Tuning the share of O replaced by S to reach a chosen volume per atom in BeO (P4_2/mnm)

Take BeO (P4_2/mnm). We change its share of O replaced by S until the volume per atom is 13.9 Å³, within 0.4 Å³. The calculations are PBEsol, done in VASP 6.6.1. The catch is that runs exist for 0, 25, 87.5 and 100 % and for nothing in between.

Start with 100 %. The value comes out at 14.9 Å³. With the extreme setting yielding an excessive value in the first run, the remaining candidates all lie on a single side. The subsequent calculation at 87.5 % returns 13.7 Å³. That is close enough to the target. The search took two runs. Between the runs, interpolation gives about 89.6 % for a value of exactly 13.9 Å³.